This section concerns the pressure needed for the change in volume per atom of AlIr (CsCl type) to reach -1.5 %, within a tolerance of 0.1 %. I ran r2SCAN calculations in the unnamed plane-wave code at successive settings. Calculations can be carried out only at the following settings: 2, 4, 6 and 8 GPa.

The initial calculation at 6 GPa resulted in -2.2 %. With the result below the target and no direction yet known, I tried 8 GPa next, which gave -2.9 %. From a linear estimate through the last two points, the target should lie at roughly 4.0 GPa. I chose 4 GPa as the nearest available setting, which gave -1.5 %. This is close enough to -1.5 % to fall within the tolerance, so no further runs were needed.